**Selecting from crystals that contain sulfur by Young's modulus**

The aim is to find, among 12 crystals that contain sulfur, one with a Young's modulus of 91.4 GPa (tolerance 4.0 GPa). Candidates are calculated one by one using SevenNet-l3i5 in SevenNet.

Earlier calculations give the following values of formation energy for the candidates:

\begin{tabular}{lrr}
\hline
candidate & structure & formation energy (eV/atom) \\
\hline
LiHf4CuS8 & F-43m & -1.439 \\
Zr2SO3 & Pmn2\_1 & -2.652 \\
K3S2O & P3 & -1.030 \\
Sn3Te2S & P-3m1 & -0.320 \\
Zr2S3O & Pmc2\_1 & -1.853 \\
MgCd2Hg3S6 & P3m1 & -0.511 \\
Zn6Se5S & R3 & -0.722 \\
RbLaZr2S6 & P4/mmm & -1.571 \\
CdPbSeS & R3m & -0.520 \\
Zn5TeSe3S & Imm2 & -0.669 \\
Ta2Nb4S15 & Cm & -0.695 \\
Ag3Bi2SbS6 & P-3m1 & -0.203 \\
\hline
\end{tabular}

The choice was guided by earlier results for crystals that contain sulfur: where the formation energy is higher, the Young's modulus is mostly lower.

Zn5TeSe3S is calculated first and gives 55.3 GPa. The value is below the target, so LiHf4CuS8 is chosen for its lower formation energy of -1.439 eV/atom. Its result is 55.8 GPa. As the result falls short of the target, the next candidate has a lower formation energy. Zr2S3O (-1.853 eV/atom) yields 133.1 GPa. Taking the last two results as points on a straight line places the target at a formation energy near -1.630 eV/atom. With -1.571 eV/atom, RbLaZr2S6 is the nearest remaining candidate. It gives 80.4 GPa. The search was closed at this point. Its rule, together with the values found so far, narrows the formation energy of the crystal sought to between -1.853 eV/atom and -1.571 eV/atom. None of the candidates still untried lies within that range, and the closest result remains RbLaZr2S6's, at 80.4 GPa.